Biaxial strain in the plane normal to [001] and the energy above the undeformed crystal of MgSe (rock salt)

This section asks one question. What biaxial strain in the plane normal to [001] gives MgSe (rock salt) an energy above the undeformed crystal of 4.1 meV/atom, within 0.7 meV/atom? Runs with r2SCAN in the unnamed plane-wave code settle it. The calculations can be done at +0.5, +1, +1.5, +2, +2.5 and +3 % only.

First, a run at +0.5 %. It gives 0.4 meV/atom. The value so far is too low. It is known that the energy rises as the crystal is deformed further. The next run therefore used +2 % and gave 6.6 meV/atom.

The runs at +0.5 % and +2 % bracket the target. So we try +1.5 %, which lies between them. The result is 3.8 meV/atom. This is within the tolerance, and the search ends.

The following table gives every run, in the order of calculation.

| strain (%) | energy above the undeformed crystal (meV/atom) |
|---|---|
| 0.5 | 0.4 |
| 2 | 6.6 |
| 1.5 | 3.8 |